The aim is to find, among 13 films with (010) faces, one with an ionisation energy of 3.996 eV within 0.080 eV. Candidates are calculated one by one using PBEsol in VASP. The band gap of each candidate is known from earlier calculations and is listed below.

```
candidate          crystal structure              film  band gap (eV)
Sn2Sb2Te4Se(010)                  Cm             6.1 Å           0.51
Zn3HgS4(010)                      Cm             9.6 Å           1.80
Pb3TeSe2(010)                 P2_1/m             4.4 Å           1.34
AlInBSb3(010)                     Cm             4.2 Å           1.10
KSeCN(010)                      Pbcm            13.4 Å           3.62
AlInP2(010)                       Cm             8.0 Å           1.78
Ca2Si2As3Br3(010)                 Cm             6.2 Å           1.37
SiGe(010)                       Ama2  11.1 Å, H-capped           0.99
Mg2Zn3Te5(010)                   R3m             4.4 Å           2.63
Na2SO4(010)                     Fddd             7.3 Å           4.30
ScAlN2(010)                     C2/m             7.6 Å           0.67
Ta2WMoN4(010)                     Cm             6.1 Å           0.19
MgZn2CdO4(010)                    Cm             8.3 Å           1.31
```

The search draws on a trend seen in earlier results for films with (010) faces, where a larger band gap mostly comes with a higher ionisation energy.

For the first candidate, SiGe(010), the result is 4.715 eV.

Since the value is too high, Ta2WMoN4(010) is tried next because of its smaller band gap of 0.19 eV. Its result is 3.948 eV.

This is the crystal the search was looking for, so it ends here.